At which biaxial strain in the (0001) plane does the density of Zn2AsI (R3m) reach 5.20 g/cm³, within 0.01 g/cm³? Calculations with PBEsol in Quantum ESPRESSO answer this. The data set covers -1, 0, +1 and +2 % and no other settings.

The search begins at -1 %, with a result of 5.28 g/cm³. The current value is too high. The next setting is 0 %, because stretching a crystal usually lowers its density. The result is 5.20 g/cm³. The target is met within the tolerance. The search ends after two runs.